Sought: the pressure that brings the lattice parameter c of SrBiNO2 (I4/mcm) to 8.4153 Å, within 0.0080 Å. Each run uses PBEsol in VASP 6.6.1. The choice is limited to 0, 2.5, 5 and 7.5 GPa, since calculations are possible at these settings and at no others.

Starting at 2.5 GPa, the result is 8.4308 Å. It is known that pressure usually shortens the lattice parameters. Because the current value is too high, the next run used 7.5 GPa and obtained 8.3534 Å. Since the target falls between the results at 2.5 GPa and 7.5 GPa, the next run is at 5 GPa, between them. It gives 8.3898 Å. No available setting meets the tolerance. The target of 8.4153 Å falls between the results of the adjacent settings 2.5 GPa and 5 GPa, with 2.5 GPa the closer at 8.4308 Å. By linear interpolation the target would be reached at about 3.4 GPa.

Taken together, the runs form the sequence shown in the table below, from first to last.

```
pressure (GPa),c (Å)
2.5,8.4308
7.5,8.3534
5,8.3898
```